Looking for a crystal with a chosen band gap among crystals that contain indium

In this part I wanted to find out which of 12 crystals that contain indium has a band gap of 4.40 eV, within 0.20 eV. I calculated the band gap for one candidate at a time with mBJ in VASP 6.6.1. The crystal structures used here had already been relaxed with PBE. For every candidate the mean atomic mass was known beforehand, as shown in the table.

| candidate | structure | mean atomic mass (u) |
|---|---|---|
| AlIn5N6 | R3 | 57.09 |
| ScAl2InO6 | R3 | 30.97 |
| Sc2InN3 | P-3m1 | 41.13 |
| InPS3 | Immm | 48.39 |
| GaIn5N6 | P3m1 | 60.66 |
| In2O3 | Ia-3 | 55.53 |
| GaInO3 | C2/m | 46.51 |
| Al5InN6 | C2/m | 27.81 |
| Al4GaInN6 | Pm | 31.38 |
| In4SbAs3 | Amm2 | 100.73 |
| AlInSbP | Cm | 73.63 |
| AlIn3Sb4 | Amm2 | 107.31 |

I chose the next candidate based on earlier results for crystals that contain indium, where a higher mean atomic mass usually comes with a smaller band gap.

1. I began the search with InPS3 and obtained 1.82 eV.
2. To bring the result up, I went to Al5InN6, which has a lower mean atomic mass (27.81 u). Its result was 4.42 eV.

This crystal is the one I was looking for, so the search ended there.